**The minimum direct gap of crystals of space group R3 and the search for a target value**

Which of 14 crystals of space group R3 has a minimum direct gap of 1.449 eV, within 0.100 eV? This is found by calculations with LDA in GPAW, one candidate at a time. Before these calculations, the structures had been relaxed with PBEsol.

Known values of mean atomic mass are given for all candidates in the following table.

| candidate | mean atomic mass (u) |
|---|---|
| Mg2SiSnO6 | 29 |
| LiHgAs3O6 | 48 |
| ScAlBi2O6 | 59 |
| Hf3Ge3N8 | 62 |
| ZnCdGePbO6 | 55 |
| Al2Te3 | 87 |
| Sc2AlGaSe6 | 66 |
| Mg2SiGeO6 | 25 |
| AlFe2BiO6 | 44 |
| KHgAs3O6 | 51 |
| Mg2TiSiO6 | 22 |
| CsCdAs3O6 | 51 |
| CsCdN3O6 | 35 |
| KLiTaNbSe6 | 79 |

For crystals of space group R3, earlier results indicate that a higher mean atomic mass mostly goes with a smaller minimum direct gap. The candidates are chosen with this in mind. A first calculation is made for Sc2AlGaSe6. It gives 1.191 eV. The result is too low. A lower mean atomic mass is therefore sought. ScAlBi2O6 is chosen (59 u), and it gives 2.930 eV. By a linear estimate, a mean atomic mass of about 65 u is needed. The closest remaining candidate is Hf3Ge3N8 (62 u). The result is 1.434 eV. This crystal is accordingly the one looked for, and no further crystals are examined.